Using PBE+D2 in ABINIT, we calculate the minimum direct gap of 15 crystals of three elements one by one until a value of 2.8 eV, within 0.1 eV, is found. Relaxation of the crystal structures had been carried out earlier, with PBEsol.

Each candidate's mean atomic mass is available beforehand and is shown below.

```
candidate  structure  mean atomic mass (u)
ScAl2N3         P3m1                 23.49
AlGaO3            Cm                 28.94
AlGa2N3       P6_3mc                 34.74
GaAlSb2          R3m                 85.06
Si3GeO8         Pmmm                 23.74
MgZnO2          P3m1                 30.42
Ca5Se4O       I4/mmm                 53.23
Sn4Se3S5          Cm                 72.67
GaAlP2           R3m                 39.66
AlBN2            R3m                 16.45
AlBP2            R3m                 24.93
Al2BN3          P3m1                 17.80
AlBAs2           R3m                 46.91
LiNbO3          R-3c                 29.57
GaAlAs2          R3m                 61.64
```

In crystals of three elements, as earlier results show, those with a higher mean atomic mass mostly have a smaller minimum direct gap. The search is directed accordingly.

The first candidate is AlGaO3, with a minimum direct gap of 3.4 eV.

With the result above the target, we continue with GaAlP2, whose mean atomic mass is higher at 39.66 u. It gives 1.9 eV.

A straight line through the last two results puts the target at a mean atomic mass of about 33.23 u. Of the crystals left, AlGa2N3 comes nearest, with 34.74 u, and gives 2.6 eV.

The last two results define a straight line that reaches the target at a mean atomic mass of about 33.33 u. The nearest candidate still available is MgZnO2, with 30.42 u, and its result is 1.9 eV.

With MgZnO2, the value moves away from the target rather than toward it, showing that the mean atomic mass is not the only factor. The search goes on. With the result below the target, we continue with LiNbO3, whose mean atomic mass is lower at 29.57 u. It gives 2.7 eV.

This crystal is therefore the one that was sought, and the search ends after five runs.